### The volume per atom of HfN (rock salt) as a function of share of Hf replaced by Ti

Problem: determine the share of Hf replaced by Ti that gives HfN (rock salt) a volume per atom of 10.3 Å³ ± 0.1 Å³. Method: PET-MAD-S 1.6, as run in UPET. Only the settings 0, 33.3, 66.7 and 100 % can be computed.

At 100 %, the starting point, the result is 9.5 Å³.

An extreme setting was used first, and the value it produced is below the target. Because no setting lies further out, the search proceeds inward to 66.7 %, which gives 10.3 Å³.

The result lies within the tolerance of the target value, and the search stops after two runs.